**The lattice parameter a of PdPbS2 (Imma) as a function of pressure: locating a target value**

At which pressure does PdPbS2 (Imma) reach a lattice parameter a of 6.526 Å, within 0.002 Å? We determine this by PET-MAD-S 1.6 calculations with UPET 0.3.1. The runs can only be carried out at the following settings: 0, 2, 4 and 8 GPa.

We begin with 2 GPa, which yields 6.511 Å. The value is below the target. A single run does not show the direction, so we try 0 GPa next and obtain 6.481 Å. The direction was wrong. We therefore go to 8 GPa, on the opposite side, and obtain 6.532 Å. The runs at 2 GPa and 8 GPa lie on either side of the target. A run at 4 GPa, between them, gives 6.521 Å. The target of 6.526 Å is enclosed by the results for 4 GPa and 8 GPa, two neighbouring settings, but the tolerance is met by neither. The nearer result belongs to 4 GPa and is 6.521 Å. If one joins the two results by a straight line, it crosses the target at about 5.8 GPa.

For reference, all runs are collected in the following table in the order they were carried out.

```
pressure (GPa)  a (Å)
2               6.511
0               6.481
8               6.532
4               6.521
```